The aim is to find, among 13 crystals of space group P4/mmm, one with a density of 4.168 g/cm³ to within 0.300 g/cm³. Each candidate was calculated in turn with WC in SIESTA. Known values of the mean atomic mass for the candidates are as follows.

```
candidate	mean atomic mass (u)
AlAg	67.4
MgZn	44.8
AuBi3	206.0
SrCaO2	39.9
CoPt	127.0
MgPd	65.4
TiGa	58.8
SrCaPBr	59.6
Ti2GaMo	65.4
BaHf2PbO6	79.8
Sr2NbPbO6	57.1
Al2CoCu	44.1
BaCa2PbSe	100.7
```

Going by earlier results for crystals of space group P4/mmm, candidates with a higher mean atomic mass should mostly have a higher density, so the choice is made on that basis.

We began with Al2CoCu, which gives 6.005 g/cm³. The result is above the target, so we moved to SrCaO2, whose mean atomic mass is lower at 39.9 u. It gives 4.310 g/cm³. This meets the target of 4.168 g/cm³, so it is the crystal in question.